This entry searches for the strain along [100] under uniaxial stress at which MgCd3Se4 (Amm2) has a mean nearest-neighbour distance of 2.646 Å, within 0.001 Å. All runs use PBE in Quantum ESPRESSO. Runs are available only at -3, -1.5, 0, +1.5 and +3 %.

The first run is at 0 %. It gives 2.643 Å. The value is too low, and stretching a crystal usually moves its atoms apart. So +1.5 % comes next. It gives 2.646 Å. This meets the target of 2.646 Å. No further runs.